The task was to identify which of 8 crystals of space group P2_1/c has a minimum direct gap of 2.62 eV within 0.10 eV. The minimum direct gap was computed successively for individual candidates with TASK in VASP 6.6.1. These calculations were performed on structures relaxed earlier with HSE06+D3.

The candidates and their previously known mean atomic mass are as follows.

```
candidate,mean atomic mass (u)
ZnH6C2,10.6
H3CF,6.8
H7C11N,8.1
H3SeC4,16.3
H4C5,7.1
H3C4O,8.4
TeH3C4,22.3
H3C4S,10.4
```

Among crystals of space group P2_1/c, a higher mean atomic mass has mostly been found together with a smaller minimum direct gap in earlier results, and the selection of candidates was guided accordingly.

1. We began with H3C4S, for which the minimum direct gap is 3.27 eV.
2. The value lies above the target. The next candidate, ZnH6C2, has a higher mean atomic mass of 10.6 u and gives 6.34 eV.
3. The result for ZnH6C2 runs counter to the rule of thumb, and the mean atomic mass therefore cannot be the only consideration. To lower the result, we selected a crystal with a higher mean atomic mass: H3SeC4, at 16.3 u. Its calculation yields 3.04 eV.
4. With the value above the target, the search moved to TeH3C4, a crystal with a higher mean atomic mass (22.3 u), which gives 2.66 eV.

As this value matches the target within the tolerance, the search ends with this crystal, after four runs in total.